Crystals that contain magnesium screened for a prescribed density

From a set of 11 crystals that contain magnesium, a crystal with a density of 5.2 g/cm³, allowing a deviation of 0.1 g/cm³, is to be found. Each candidate is calculated individually in VASP at the LDA level. The candidates are listed below together with their mean atomic mass, which is known beforehand.

| candidate | structure | mean atomic mass (u) |
|---|---|---|
| MgCdTe2 | P4/mmm | 98 |
| MgCdSeS | R3m | 62 |
| MgGeN2 | R3m | 31 |
| CaMgPt3O8 | R3m | 60 |
| MgCdTeSe | P4/mmm | 86 |
| Mg2ZnO3 | P6_3mc | 27 |
| MgZn4CdSe6 | P3m1 | 73 |
| Mg2CuO3 | P-3m1 | 27 |
| Mg2GaAgTe4 | I-42m | 92 |
| MgTi | CsCl type | 36 |
| Mg2ZnCdO4 | P3m1 | 36 |

Earlier results for crystals that contain magnesium show that those with a higher mean atomic mass mostly have a higher density. This is used to guide the choice of candidates. A first calculation is made for MgTi, yielding 3.4 g/cm³. The last result falls short of the target. A candidate with a higher mean atomic mass is therefore calculated: MgZn4CdSe6 (73 u), which yields 5.2 g/cm³. This crystal is therefore accepted as the one looked for, and the search is concluded.